## Share of La replaced by Y and the density of LaN (rock salt)

The question addressed here is at which share of La replaced by Y the density of LaN (rock salt) comes to 6.855 g/cm³ within 0.050 g/cm³. Calculations with r2SCAN in VASP 6.6.1 provide the answer. Calculations are available only at the settings 0, 25, 50, 75 and 100 %.

At 25 %, the initial run gives 6.591 g/cm³. The result lies below the target. Since one run alone does not indicate the direction, a second run follows at 0 %, giving 6.822 g/cm³. This is within the tolerance, and the search ends after two runs.